This search looks for the biaxial strain in the (11-20) plane that brings the density of Ge5Sn3 (P3m1) to 5.62 g/cm³ within 0.01 g/cm³. All runs use GFN1-xTB in tblite. At present, the calculations can be carried out at -3, -2, -1 and 0 % only.

The first run, at 0 %, gives 5.47 g/cm³. The value so far is too low. Because stretching a crystal usually lowers its density, the next run uses -2 %, which gives 5.57 g/cm³. Following a linear estimate from the last two results, the target lies near -3.0 %, so the next run is at -3 %. It gives 5.62 g/cm³. At -3 %, the result of 5.62 g/cm³ lies within the tolerance, so the search ends after three runs.